The aim is a crystal among 10 films that contain oxygen whose ionisation energy is 6.17 eV, within 0.07 eV. The ionisation energy is obtained with PBEsol in Quantum ESPRESSO 7.5 for one candidate after another. The table lists the mean nearest-neighbour distance of each candidate from earlier calculations.

```
candidate         crystal structure                   film  mean nearest-neighbour distance (Å)
KSbO2(001)                     C2/c                  6.9 Å                                2.145
HfNbO4(100)                 P-42_1m                  9.6 Å                                1.953
MgNiO2(11-20)                  R-3m                  4.5 Å                                1.981
MgZnCdO3(100)                  Imm2                 10.0 Å                                1.973
La2SO2(10-11)                 P-3m1                  9.3 Å                                2.471
Al2O3(110)                     C2/m                 11.3 Å                                1.759
Ga2O3(0001)                    R-3c                  4.5 Å                                1.824
AlInCu2O4(10-10)              P-3m1                  8.0 Å                                1.879
LiNbO3(001)                    C2/c                 19.6 Å                                1.901
Hf2Ti2SO7(100)                    –  8 Å, S at the surface                                1.935
```

Earlier data on films that contain oxygen show that the ionisation energy is mostly lower where the mean nearest-neighbour distance is larger. This holds for films that contain oxygen and directs the search.

A first calculation for La2SO2(10-11) yields 4.87 eV. The result falls short of the target. KSbO2(001), whose mean nearest-neighbour distance is smaller at 2.145 Å, follows and gives 4.48 eV. The result for KSbO2(001) moved away from the target, against the rule of thumb. So the mean nearest-neighbour distance is not all that counts, and the search goes on. Since the value is below the target, Ga2O3(0001) is chosen for its smaller mean nearest-neighbour distance of 1.824 Å. Its result is 6.21 eV. This is the crystal that was looked for, and the search ends.